Among 9 crystals that contain sulfur, a crystal with an effective electron mass within 0.01 mₑ of 0.69 mₑ is sought. Each candidate is calculated in turn with r2SCAN+D3(BJ), using VASP.

The table below lists the minimum direct gap of each candidate from earlier calculations.

```
candidate          minimum direct gap (eV)
HfSeS (P2/m)                          1.10
H2SO3 (P1)                            5.99
Sb4Se3S3 (P2_1/m)                     1.19
Al8Te2Se3S3 (Cm)                      1.57
W2TeS3 (C2/m)                         1.48
Mo2TeSeS2 (P3m1)                      1.22
W3MoTe2S6 (Pm)                        1.48
Ag2C2SN2O (Pm)                        2.68
Ga2TeS (R3m)                          0.98
```

Since earlier results for crystals that contain sulfur mostly pair a larger minimum direct gap with a larger effective electron mass, the candidates are chosen accordingly.

The first candidate is Sb4Se3S3, with an effective electron mass of 0.34 mₑ.

The value is too low, so we turn to Al8Te2Se3S3, whose minimum direct gap is larger at 1.57 eV. Its result is 0.48 mₑ.

A straight line through the last two results puts the target at a minimum direct gap of about 2.14 eV. Of the remaining candidates, Ag2C2SN2O comes nearest (2.68 eV) and gives 0.69 mₑ.

The crystal matches the target value 0.69 mₑ within the tolerance, which ends the search.